This search looks for the biaxial strain in the (001) plane that brings the volume per atom of GaAs (zinc blende) to 23.5 Å³ (tolerance 0.1 Å³). Calculations use r2SCAN in GPAW 26.7.0. The available settings are limited to -1.2, 0, +1.2 and +2.4 %, and the answer must be sought among these.

Run 1 at 0 % gives 22.9 Å³.

+1.2 % is the next setting to try, since the current value is too low and stretching a crystal usually gives it more volume. It comes out at 23.2 Å³.

A straight line through the last two runs hits the target at about +2.4 %. The nearest available setting is +2.4 %, which gives 23.5 Å³.

This falls within the tolerance of the target, and the search ends after three runs.